**The minimum direct gap of single layers that contain selenium: a search for a given value**

To identify which of 10 single layers that contain selenium reaches a minimum direct gap of 0.44 eV within 0.04 eV, the minimum direct gap is calculated candidate by candidate with rev-vdW-DF2 as implemented in VASP. As a starting point, the mean nearest-neighbour distance of each candidate, as determined in earlier calculations, is shown below.

| candidate | mean nearest-neighbour distance (Å) |
|---|---|
| WSeS | 2.45 |
| HfPt3Te4Se4 | 2.61 |
| Pt4Se7S | 2.48 |
| PtSnSe3S | 2.51 |
| SnSeS | 2.65 |
| SnBi2Te2Se2 | 2.97 |
| ScInSe3 | 2.60 |
| Sb4Te2Se3S | 2.87 |
| Ge2Sb2Se5 | 2.81 |
| GaIn3Se3S | 2.56 |

For single layers that contain selenium, it is known from earlier results that the minimum direct gap is mostly smaller where the mean nearest-neighbour distance is larger. This relation served as a guide in the search.

A value of 0.52 eV is found for the first candidate, HfPt3Te4Se4. The value is too high, and SnSeS, having a larger mean nearest-neighbour distance of 2.65 Å, is therefore examined. It gives 1.30 eV. The result for SnSeS moved away from the target, contrary to the rule of thumb, so the mean nearest-neighbour distance alone does not decide the outcome. The search is nevertheless continued. To lower the result, a crystal with a larger mean nearest-neighbour distance is selected: SnBi2Te2Se2 (2.97 Å). Its calculation yields 0.43 eV. The target of 0.44 eV is reached within the tolerance, and the search was completed after three runs with this crystal.